## Finding a crystal with a target bulk modulus among crystals that contain indium

Which of 13 crystals that contain indium has a bulk modulus of 42.4 GPa, within 6.0 GPa? We calculate the bulk modulus of one candidate at a time with MACE-MPA-0 in MACE. The following table collects the mean nearest-neighbour distance of each candidate, as known from earlier calculations.

```
candidate           mean nearest-neighbour distance (Å)
Sc2AlIn2N5 (R3m)                                   2.23
GaIn5AsN5 (Cm)                                     2.15
In2CoNi (P4/mmm)                                   2.72
Sc3In2N5 (R-3m)                                    2.28
GaInTeSe (C2)                                      2.71
Al3GaIn3Sb7 (R3m)                                  2.73
AlIn5P6 (Cm)                                       2.52
Al2GaInP2N2 (Pm)                                   2.09
Ga3InAs4 (Pm-3m)                                   2.73
Li4GaIn2Sb (R-3m)                                  2.86
InAuS2 (P3m1)                                      2.48
Al2Ga3InN6 (P-4m2)                                 1.96
Sr2YInSe5 (Cmc2_1)                                 2.80
```

For crystals that contain indium, earlier results link the two properties in opposite directions: where the mean nearest-neighbour distance is larger, the bulk modulus is mostly lower. That pattern steers the search.

The first candidate is In2CoNi, and its bulk modulus comes out at 122.3 GPa.

To bring the value down, we try Li4GaIn2Sb, with a mean nearest-neighbour distance of 2.86 Å, which is larger. It returns 29.9 GPa.

A straight line through the last two results puts the target at a mean nearest-neighbour distance of about 2.84 Å. Of the remaining candidates, Sr2YInSe5 comes nearest with 2.80 Å, and it gives 35.2 GPa.

That is too low, so we pick a crystal with a smaller mean nearest-neighbour distance: Al3GaIn3Sb7, with 2.73 Å. It gives 45.2 GPa.

That matches the target of 42.4 GPa, and the search ends after four runs.